Finding the biaxial strain in the (110) plane that gives CdSe (zinc blende) its target density

At which biaxial strain in the (110) plane does the density of CdSe (zinc blende) hit 5.544 g/cm³, within 0.007 g/cm³? We find out by running PBEsol calculations in GPAW 26.7.0. The choice is restricted to the settings we can actually run, which are 0, +0.8, +1.6 and +2.4 %.

Our first run is at 0 %. It comes out at 5.675 g/cm³.
So far the result is too high. We know that stretching a crystal usually lowers its density, so that points to +0.8 % as the next setting. It gives 5.630 g/cm³.
A linear estimate from the last two points puts the target near +2.33 %, so we run the closest setting, +2.4 %, and get 5.539 g/cm³.
Good enough: it is inside the tolerance band around 5.544 g/cm³, so no further runs are needed.